The target is a mean nearest-neighbour distance of 2.527 Å, within 0.030 Å, among 16 crystals of space group Pm. Each candidate is calculated in turn with r2SCAN, using the unnamed code.

The table lists the candidates with their known mean atomic masses.

| candidate | mean atomic mass (u) |
|---|---|
| Ga4SbAsP2 | 67 |
| TiNi2PtSi4 | 59 |
| GaIn2BP4 | 54 |
| Ti4Pt3RuSi8 | 69 |
| Al10Ni3PtRh | 50 |
| SiGeSnN4 | 39 |
| Ti4Ni3IrSi4 | 56 |
| AlGa6InN8 | 42 |
| Hf3W3Mo2N8 | 87 |
| CsRb3Pb4Br12 | 109 |
| HfTaW2Si4 | 105 |
| Hf2Ti5IrSi8 | 63 |
| Al4SbAsP2 | 46 |
| In4SbAsP2 | 90 |
| Al6In2As5N3 | 51 |
| Al4Ga2In2As5N3 | 56 |

In earlier results for crystals of space group Pm, crystals whose mean atomic mass is higher mostly had a larger mean nearest-neighbour distance. The search follows this rule within the family.

Hf3W3Mo2N8 comes first. Its mean nearest-neighbour distance is 2.190 Å.

With the result too low, HfTaW2Si4 is chosen for its higher mean atomic mass of 105 u. It returns 2.518 Å.

This is the crystal the search was looking for, found after two runs.